## Search of crystals that contain oxygen for a set value of volume per atom

Among 8 crystals that contain oxygen, one with a volume per atom of 18.0 Å³ is wanted, to within 0.3 Å³. The volume per atom is obtained for each candidate in turn with PBE, using VASP 6.6.1. The table below gives the known mean atomic mass of each candidate.

```
candidate	structure	mean atomic mass (u)
SrZr2O3	P6/mmm	53
Al3BiO3	P2_1/m	48
Se3O2	P-3m1	54
Pb2O	P6/mmm	143
ZnCuO	P6_3/mmc	48
SrFeO4	P-6m2	35
MgZnO4	F-43m	26
ZnH4O3	P-6m2	15
```

Previous work on crystals that contain oxygen shows that a higher mean atomic mass usually goes with a larger volume per atom. Within crystals that contain oxygen, this serves as a guide when choosing which candidate to calculate. The first calculation, for MgZnO4, yields 10.1 Å³. The result is below the target, which points to a crystal with a higher mean atomic mass. Se3O2, whose mean atomic mass is 54 u, gives 17.8 Å³. The search therefore ends here, after two runs, with this crystal as the answer.